For Pt4SiGe (C2/m), we look for the pressure that brings the lattice parameter b to 3.9711 Å, allowing a deviation of 0.0010 Å, and we do so by running PET-OMat-S calculations in UPET 0.3.1. The only settings at which we can run the calculation are 0, 1.5, 3 and 6 GPa.

The first run, at 3 GPa, gives 3.9564 Å.

We know that pressure usually shortens the lattice parameters. With the current value too low, this points us toward 1.5 GPa, and the run there gives 3.9638 Å.

The straight line through the two most recent runs crosses the target at about 0.0 GPa. Taking the closest available setting, 0 GPa, we find 3.9715 Å.

Since this is within the tolerance of the target, the search ends at this point.